Using Quantum ESPRESSO with r2SCAN, a series of runs is made to locate the strain along [11-20] under uniaxial stress at which the band gap of MoS2 (R3m) matches 0.870 eV to within 0.006 eV. Structural relaxation was carried out separately, with PBE+D3(BJ), before the present calculations were run. Only the settings 0, +1.2, +2.4 and +3.6 % are available for these runs.

Starting at 0 % yields 0.882 eV. The first run was made at one end of the range of settings, and its value came out too high. Only settings on one side of it therefore remain, so +2.4 % was run next, giving 0.849 eV. The last two points, joined by a straight line, meet the target at around +0.9 %. Taking the nearest available setting, +1.2 %, the result is 0.868 eV. This is within tolerance of the target, so the search ends here.

A summary of the runs, in the order in which they were undertaken, is given in the following table.

| strain (%) | band gap (eV) |
|---|---|
| 0 | 0.882 |
| 2.4 | 0.849 |
| 1.2 | 0.868 |